# Finding the strain along [100] under uniaxial stress at which Pb7Bi4Se13 (C2/m) reached a chosen volume per atom

For Pb7Bi4Se13 (C2/m), we looked for the strain along [100] under uniaxial stress at which the volume per atom was 28.51 Å³, give or take 0.01 Å³. We ran PET-OMAD-S in UPET 0.3.1 at one setting after another. We restricted ourselves to -1, -0.5, 0, +0.5 and +1 %, because no calculations could be carried out at any other setting.

At 0 %, the first calculation gave 28.55 Å³. We were too high at this stage. Since stretching a crystal usually gives it more volume, we moved to -0.5 %, on the side that should correct this. That run gave 28.51 Å³. That result fell within the tolerance of the target, and we ended the search after two runs.